At which strain along [0001] under uniaxial stress does Sc2GaInO6 (R3) reach a density of 5.52 g/cm³, within 0.01 g/cm³? This is answered with PBEsol calculations in Quantum ESPRESSO. Only the settings -3, -2, -1 and 0 % are available for calculation.

The search starts at -1 %, which gives 5.46 g/cm³. The last result was too low. The relevant physical fact is that stretching a crystal usually lowers its density. Accordingly, -2 % was chosen next. This run gave 5.49 g/cm³. The last two runs, joined by a straight line, point to about -3.0 %. The closest available setting, -3 %, gives 5.52 g/cm³. This is within the tolerance. The search is complete.